On the shear strain between [001] and [110] needed for a given mean nearest-neighbour distance in Fe4Ni3Pt (P4/mmm)

To find the shear strain between [001] and [110] that brings the mean nearest-neighbour distance of Fe4Ni3Pt (P4/mmm) to 2.4442 Å within 0.0020 Å, runs with PBEsol in VASP 6.6.1 are made at several settings. Runs could be performed at 0, +2.25, +4.5 and +6.75 % and at no other settings.

Starting at 0 %, the value obtained is 2.4929 Å. With the first run placed at the extreme end of the range and its result too high, the search could only move in one direction. +2.25 % was therefore tried next, giving 2.4773 Å. A straight line through the last two runs reaches the target at about +7.0 %. The nearest available setting is +6.75 %, which gives 2.4455 Å. That result is within the tolerance, and no further runs were needed.

For reference, the following table gathers every run described above in the sequence in which it was made.

| strain (%) | mean nearest-neighbour distance (Å) |
|---|---|
| 0 | 2.4929 |
| 2.25 | 2.4773 |
| 6.75 | 2.4455 |